Goal: find, among 8 crystals that contain nitrogen, a crystal whose effective electron mass is within 0.01 mₑ of 0.42 mₑ. The effective electron mass of each candidate is calculated separately with PBE+D3(BJ) in Quantum ESPRESSO 7.5. Before the property calculations, each structure was relaxed with PBEsol. The table below lists the minimum direct gap of every candidate, taken from earlier calculations.

| candidate | structure | minimum direct gap (eV) |
|---|---|---|
| Si3Ge3N8 | R3 | 3.0 |
| GaN | wurtzite | 2.0 |
| Al2GaP2N | Imm2 | 0.8 |
| AlN | wurtzite | 4.2 |
| Al5GaN6 | P31m | 3.8 |
| BN | wurtzite | 8.4 |
| Sr6SbPN2 | P4/mmm | 0.3 |
| B2PN | P-4m2 | 0.4 |

Within crystals that contain nitrogen, earlier results link a larger minimum direct gap to a larger effective electron mass in most cases. Candidates are chosen with this in mind.

First, B2PN is calculated. Its effective electron mass is 0.27 mₑ. To bring the value up, AlN is chosen for its larger minimum direct gap of 4.2 eV. It yields 0.30 mₑ. Since the value is below the target, the next candidate has a larger minimum direct gap: BN at 8.4 eV, giving 0.42 mₑ. The search therefore ends: this is the crystal sought.